# Among elemental crystals, a crystal with the wanted estimated Vickers hardness

Goal: find, among 8 elemental crystals, a crystal whose estimated Vickers hardness is 83.52 GPa give or take 2.00 GPa. Method: LDA, code: GPAW 26.7.0, one crystal per run.

For each candidate, the bulk modulus is known from earlier calculations and is given in the following table.

| candidate | structure | bulk modulus (GPa) |
|---|---|---|
| Ge | I4/mmm | 67.11 |
| C | diamond | 472.01 |
| Si | Cmcm | 84.14 |
| C | I4/mmm | 434.38 |
| Si | diamond | 96.66 |
| Si | R-3 | 88.88 |
| Si | I4/mmm | 88.47 |
| Si | Ia-3 | 92.32 |

For elemental crystals, earlier results show an estimated Vickers hardness that is mostly higher where the bulk modulus is higher. We let this guide which candidate to try.

We start with Si (R-3), which gives 10.05 GPa. Too low. The next candidate is C (diamond), with a higher bulk modulus of 472.01 GPa, and it gives 82.61 GPa. This is close enough to the target of 83.52 GPa, and the search ends with this crystal after two runs.